**Matching a wanted mean nearest-neighbour distance within crystals that contain titanium**

Among 12 crystals that contain titanium, the workflow searches for one with a mean nearest-neighbour distance of 2.555 Å within 0.020 Å. The mean nearest-neighbour distance is obtained from HSE06 calculations in the unnamed plane-wave code, one candidate at a time.

The search is guided by the mean atomic mass, which is known for each candidate and listed here.

\begin{tabular}{lrr}
\hline
candidate & structure & mean atomic mass (u) \\
\hline
Ti3Ru & Cmcm & 61 \\
TiS & NiAs type & 40 \\
Ti3SnC & Pm-3m & 55 \\
Ti2W & Cmcm & 93 \\
HfTi2NbN4 & P4/mmm & 53 \\
TiVCN & R3m & 31 \\
KBaTi2O6 & Fm-3m & 37 \\
TiPtGe & half-Heusler & 105 \\
TiCo2Si2 & I4/mmm & 44 \\
Ti2AlN & P6\_3/mmc & 34 \\
Ti3Ir & Pm-3n & 84 \\
TiTaCN & R3m & 64 \\
\hline
\end{tabular}

Previous results for crystals that contain titanium point to a common trend, in which candidates with a higher mean atomic mass mostly have a larger mean nearest-neighbour distance. This trend is used to pick the next candidate.

Starting with Ti3SnC, the calculated mean nearest-neighbour distance is 2.277 Å. Because the value is too low, the search turns to Ti3Ir, which has a higher mean atomic mass (84 u). The calculation gives 2.565 Å. This crystal is the one that was looked for, so the search ends here.